Data on TiRu (CsCl type): density versus pressure

The aim here is to find the pressure at which the density of TiRu (CsCl type) reaches 8.972 g/cm³ within 0.020 g/cm³, using PBEsol calculations in VASP. Runs are available at 0, 3, 6 and 9 GPa and at no other settings, which means the setting in question can only be one of these.

The initial run is made at 9 GPa and gives 9.083 g/cm³.

It is known that pressure raises the density. With the current value too high, this pointed the search toward 6 GPa, and the run there gave 8.981 g/cm³. The result is within the tolerance of the target, which concludes the search.